The lattice parameter a of AuC6 (P6/mmm) as a function of pressure

Calculations with PBEsol, run in VASP 6.6.1, are used to locate the pressure at which the lattice parameter a of AuC6 (P6/mmm) comes to 4.255 Å, with a tolerance of 0.001 Å. Calculations are available at 0, 3, 6, 9 and 12 GPa and at no other settings.

Starting at 0 GPa gives a value of 4.258 Å. The value so far is too high. Since pressure usually shortens the lattice parameters, the next setting is 6 GPa, which gives 4.246 Å. The runs at 0 GPa and 6 GPa fall on either side of the target. Accordingly, the next run is placed at 3 GPa, and it yields 4.255 Å. This lies within the tolerance of the target, and the search ends after three runs.